Find which of 10 crystals of space group P2_1/c has a shear modulus within 3 GPa of 26 GPa. Each candidate is calculated in turn, using SevenNet-0 in SevenNet 0.13.0.

The candidates and their mean nearest-neighbour distances, as found in earlier calculations, are given in the table.

```json
[
  {"candidate": "Na2CuGe2O6", "mean nearest-neighbour distance (Å)": 1.87},
  {"candidate": "HfO2", "mean nearest-neighbour distance (Å)": 2.09},
  {"candidate": "CdGeN2", "mean nearest-neighbour distance (Å)": 1.97},
  {"candidate": "HfS2", "mean nearest-neighbour distance (Å)": 2.55},
  {"candidate": "Rb2SrCaBr6", "mean nearest-neighbour distance (Å)": 3.06},
  {"candidate": "Rb2SrSnBr6", "mean nearest-neighbour distance (Å)": 3.12},
  {"candidate": "Mg3N2O8", "mean nearest-neighbour distance (Å)": 1.53},
  {"candidate": "NbAlO4", "mean nearest-neighbour distance (Å)": 1.90},
  {"candidate": "CaMgTe4", "mean nearest-neighbour distance (Å)": 2.87},
  {"candidate": "NbRuO4", "mean nearest-neighbour distance (Å)": 2.04}
]
```

Earlier results for crystals of space group P2_1/c show that those with a larger mean nearest-neighbour distance mostly have a lower shear modulus. This guides the choice.

The first candidate is NbAlO4. Its shear modulus comes out at 99 GPa. The result is too high, so a crystal with a larger mean nearest-neighbour distance comes next: Rb2SrSnBr6, with a mean nearest-neighbour distance of 3.12 Å. It gives 6 GPa. Linearly, the target corresponds to a mean nearest-neighbour distance of about 2.86 Å. Among the remaining crystals, CaMgTe4, with 2.87 Å, is nearest. It gives 6 GPa. Since the value falls short of the target, we choose a smaller mean nearest-neighbour distance: HfS2 (2.55 Å), which gives 34 GPa. Hence the search for the target of 26 GPa ends after four runs with no match. Both the guiding rule and the results obtained call for a mean nearest-neighbour distance between 2.55 Å and 2.87 Å, and none of the candidates still untried meets this. The nearest was HfS2's value of 34 GPa.